Which of 9 crystals of space group C2 has a minimum direct gap of 0.9 eV, within 0.1 eV? We calculate the minimum direct gap one candidate at a time with PBE in GPAW. Before these calculations, PBEsol relaxes all crystal structures.

For every candidate, the mean atomic mass is known in advance. The table lists it.

\begin{tabular}{lr}
\hline
candidate & mean atomic mass (u) \\
\hline
WSiGe2O8 & 40.43 \\
SiCO4 & 17.35 \\
Ge2SnO6 & 40.00 \\
TiC2O6 & 18.65 \\
KLiTa2O6 & 50.39 \\
TiSi2O6 & 22.23 \\
Sc4N3F3 & 27.88 \\
TiGe2O6 & 32.12 \\
ZnIn4CdSe8 & 90.63 \\
\hline
\end{tabular}

The choice follows a trend from earlier results for crystals of space group C2: where the mean atomic mass is higher, the minimum direct gap is mostly smaller. First we calculate SiCO4 and obtain 4.8 eV. We are above the target and move to a higher mean atomic mass: ZnIn4CdSe8, at 90.63 u, yields 0.9 eV. This crystal is the one the search looks for, so it ends here.